This search looks for the biaxial strain in the (111) plane at which the volume per atom of Cs2InSbBr6 (Fm-3m) comes to 39.72 Å³, to within 0.03 Å³. r2SCAN calculations, run in the unnamed plane-wave code. The grid of settings is fixed at -3, -2, -1 and 0 %, so every run has to use one of these.

At -1 % the result is 39.49 Å³. As stretching a crystal usually gives it more volume, a value that is too low calls for a step toward 0 %. That run gives 39.74 Å³.

This is within tolerance of the target, so the search ends. Interpolated setting for exactly 39.72 Å³: about -0.08 %.